### Adjusting pressure to reach a target mean nearest-neighbour distance in FeSi (P2_13)

Calculations at the PBEsol level in VASP 6.6.1 are used here to find at which pressure the mean nearest-neighbour distance of FeSi (P2_13) equals 2.2268 Å, within 0.0020 Å. We can run the calculations at 0, 4, 8, 12 and 16 GPa, and at no other settings.

Starting at 0 GPa, the calculation gives 2.2604 Å.

Our value at this stage is too high, and pressure usually brings the atoms closer together. The next setting is therefore 8 GPa, with a result of 2.2425 Å.

Following a linear estimate from the last two results, the target lies near 15.0 GPa, so the next run is at 16 GPa. It gives 2.2262 Å.

That is close enough to 2.2268 Å, and the search stops after three runs.